### Search over strain along [11-20] under uniaxial stress for a wanted uniaxial stress of Rh5B4 (P6_3/mmc)

Runs with PBEsol in Quantum ESPRESSO were made to find the strain along [11-20] under uniaxial stress at which Rh5B4 (P6_3/mmc) had a uniaxial stress of 1.9 GPa, within 0.4 GPa. The set of settings at which runs could be made was restricted to -2, -1, +1 and +2 %.

The first run, at −2 %, gave −3.9 GPa. At this point the result was too low. It is known that more stretching needs more tensile stress. The search therefore moved to −1 %, which gave −1.9 GPa. A linear estimate from the last two runs put the target at about +0.9 %, so the next run was made at the nearest available setting, +1 %. It gave 2.0 GPa. This value was accepted as within the tolerance, which ended the search.

The runs are tabulated below in the order in which they were performed.

| strain (%) | uniaxial stress (GPa) |
|---|---|
| −2 | −3.9 |
| −1 | −1.9 |
| 1 | 2.0 |